For ZnCu2PbSe4 (I-4), the goal is a maximum zone-centre phonon frequency without LO shift of 213 cm⁻¹ within 2 cm⁻¹, and r2SCAN calculations in the unnamed plane-wave code are used to find the pressure that achieves it. Because the runs could be performed only at 0, 2, 4 and 6 GPa, the search for the wanted value is restricted to these settings.

Starting at 0 GPa, the calculation returns 200 cm⁻¹.

With the first run at a limit of the range and its value too low, the search could move in one direction only. It turned next to 4 GPa, and the result was 227 cm⁻¹.

A straight line through the last two runs reaches the target at about 1.9 GPa. The nearest available setting is 2 GPa, which gives 214 cm⁻¹.

That is close enough to the target of 213 cm⁻¹, and the search is complete after three runs.